Here the search is over 11 crystals of space group P31m for an effective hole mass of 0.54 mₑ, allowing 0.02 mₑ. The calculations are done one at a time with LDA in CP2K. The band gap values below come from earlier calculations, one for each candidate.

| candidate | band gap (eV) |
|---|---|
| Al6As3P2N | 0.818 |
| Al4Te2SeS | 0.736 |
| Al2GaB3N6 | 3.996 |
| AlGa5As6 | 0.595 |
| Mg6TeSe5 | 2.214 |
| Al5GaN6 | 4.081 |
| Al3GaIn2N6 | 1.650 |
| AlGa5N6 | 2.372 |
| Al2InB3N6 | 3.209 |
| Si5GeSn3C9 | 0.906 |
| Sc5AlN6 | 0.508 |

In crystals of space group P31m, the band gap and effective hole mass have tended to move together in earlier results: a larger band gap mostly means a larger effective hole mass. That guides the search.

The first candidate, AlGa5As6, gives 0.11 mₑ.

Too low, so the next choice is AlGa5N6, whose band gap is larger at 2.372 eV. The result is 0.53 mₑ.

This crystal matches the target within tolerance, which ends the search.